Among 10 crystals of space group Immm, which one has a mean nearest-neighbour distance of 2.72 Å? The tolerance is 0.03 Å. Candidates are calculated one after another with PET-OMat-S in UPET 0.3.1.

Each candidate's mean atomic mass is already known. The table below shows these values.

| candidate | mean atomic mass (u) |
|---|---|
| Y2Ni2Ge | 73.6 |
| Zr3Ti2N5 | 43.9 |
| GaSb | 95.7 |
| Zr3Ti4N7 | 40.2 |
| K4AgCl5 | 44.2 |
| MgAlB4 | 15.8 |
| Co2Ni3Si10 | 38.3 |
| Fe3Co | 56.6 |
| Ga4Mo | 75.0 |
| InNi2Sb | 88.5 |

Within crystals of space group Immm, the mean atomic masses and mean nearest-neighbour distances from earlier results mostly rise together. A higher mean atomic mass thus points to a larger mean nearest-neighbour distance. This guides which candidate is tried next.

The search begins with Ga4Mo, which gives a mean nearest-neighbour distance of 2.48 Å. The value is below the target. The next candidate needs a higher mean atomic mass. GaSb has 95.7 u and gives 2.89 Å. A straight line through the last two results puts the target at a mean atomic mass of about 87.1 u. Of the crystals left, InNi2Sb comes nearest with 88.5 u, and it gives 2.76 Å. After three runs, the screening stops without a suitable crystal. The wanted mean atomic mass should lie between 75.0 u and 88.5 u, given the results and the rule that guided the search. No candidate left to try falls inside this window. The nearest value came from InNi2Sb, with 2.76 Å.